The aim is to find the pressure at which the mean nearest-neighbour distance of Ni3Pd (Fm-3m) reaches 2.482 Å, within 0.002 Å, using PBE calculations in VASP. For now, the runs are limited to the settings 0, 2.5, 5 and 7.5 GPa.

Starting at 2.5 GPa, the calculation gives 2.501 Å.

At present the value is too high. Physics tells us that pressure usually brings the atoms closer together, so 5 GPa comes next. Its result is 2.491 Å.

Using a straight line through the two latest results gives about 7.3 GPa, and the run at 7.5 GPa, the nearest setting, gives 2.481 Å.

That is close enough to 2.482 Å, and the search stops after three runs.